### Finding the biaxial strain in the (100) plane at which Ba4CaO5 (I4/mmm) has the required band gap

Calculations with PBE in CP2K 2026.2 serve to determine the biaxial strain in the (100) plane at which Ba4CaO5 (I4/mmm) reaches a band gap of 2.069 eV, within 0.006 eV. Calculations can be carried out only at the following settings: -1.6, -0.8, 0, +0.8 and +1.6 %.

A first run at 0 % yields 2.104 eV. Since the value is too high and a single run gives no direction, a second run follows at +0.8 %, giving 2.133 eV.

Using a straight line through the last two runs, the estimate is about −0.97 %. The nearest setting, −0.8 %, yields 2.071 eV. Here the result falls within the tolerance, which concludes the search.